We want to know the biaxial strain in the (0001) plane at which SiC (P6_3mc) has a band gap of 2.09 eV, to within 0.01 eV. The runs below were done with PBE in GPAW 26.7.0. Calculations are available only at the following settings: -2.4, -1.6, -0.8 and 0 %.

At 0 %, the first run gives 2.21 eV. With the first run at the edge of the range and its value too high, there is just one direction left. We continue with −0.8 % and obtain 2.16 eV. The last two runs, joined by a straight line, point to about −1.92 %. The nearest available setting is −1.6 %. It gives 2.09 eV. This meets the target within the tolerance. In total the search took three runs.